# How I found the strain along [100] under uniaxial stress for a chosen density in TaNbAsP (Imm2)

I searched for the strain along [100] under uniaxial stress at which the density of TaNbAsP (Imm2) comes to 9.393 g/cm³, with a tolerance of 0.005 g/cm³, running PBE in CP2K 2026.2. Keep in mind that I can only compute at -1, 0, +1 and +2 %.

I started at 0 % and got 9.358 g/cm³. So far the value is too low. We know that stretching a crystal usually lowers its density, so the next setting I tried was −1 %. It gave 9.393 g/cm³. Since this is within the tolerance, I ended the search here.